To find a minimum direct gap of 3.19 eV within 0.20 eV among 8 crystals that contain potassium, the candidates are calculated one by one with PBE+D3 in VASP.

The table below lists the mean nearest-neighbour distance of every candidate, taken from earlier calculations.

| candidate | structure | mean nearest-neighbour distance (Å) |
|---|---|---|
| KF | rock salt | 2.691 |
| KNa2AgO2 | I4mm | 2.223 |
| KC | Immm | 2.122 |
| KBe2BO3F2 | R-3c | 1.604 |
| KBe2BO3F2 | R32 | 1.604 |
| KC | I4_1/acd | 2.128 |
| K2BrCl | P4/mmm | 3.274 |
| K2SeBr6 | Fm-3m | 2.844 |

Among crystals that contain potassium, a larger mean nearest-neighbour distance mostly goes with a smaller value of minimum direct gap, according to earlier results. The search makes use of this.

For KNa2AgO2, the first candidate, the calculation gives 2.23 eV.

Because the result is too low, KC (I4_1/acd) is calculated next. Its mean nearest-neighbour distance of 2.128 Å is smaller, and it yields 3.30 eV.

This is the crystal that was looked for, and the search ends.